Among 12 crystals of space group P6_3/mmc, a crystal with a maximum zone-centre phonon frequency without LO shift of 897 cm⁻¹, within 30 cm⁻¹, is sought. Each maximum zone-centre phonon frequency without LO shift comes from a PBEsol calculation in VASP, done one candidate after another. Earlier calculations give the mean nearest-neighbour distance for each candidate, as listed below.

| candidate | mean nearest-neighbour distance (Å) |
|---|---|
| Co | 2.440 |
| KCuTe | 2.882 |
| LiAlO2 | 1.799 |
| BaO | 2.592 |
| HfP | 2.566 |
| LaCuO2 | 1.952 |
| RbMgBO3 | 1.746 |
| LiS | 2.355 |
| SrCuSb | 2.850 |
| K3As | 3.342 |
| GaCuSe2 | 2.325 |
| Zr2MoC | 2.442 |

Among crystals of space group P6_3/mmc, a larger mean nearest-neighbour distance has mostly gone with a lower maximum zone-centre phonon frequency without LO shift in earlier results. The search uses this as a guide.

For the first candidate, SrCuSb, the result is 190 cm⁻¹. LiAlO2 follows, as its mean nearest-neighbour distance of 1.799 Å is smaller and the last result was too low. The result is 959 cm⁻¹. Using a straight line through the last two results, the target mean nearest-neighbour distance is about 1.884 Å. Among the remaining candidates LaCuO2 is closest, at 1.952 Å, and yields 707 cm⁻¹. After three runs, no crystal matching the target of 897 cm⁻¹ was found. The results and the search rule place the required mean nearest-neighbour distance between 1.799 Å and 1.952 Å. No remaining candidate lies in this interval. Closest so far: LiAlO2, with 959 cm⁻¹.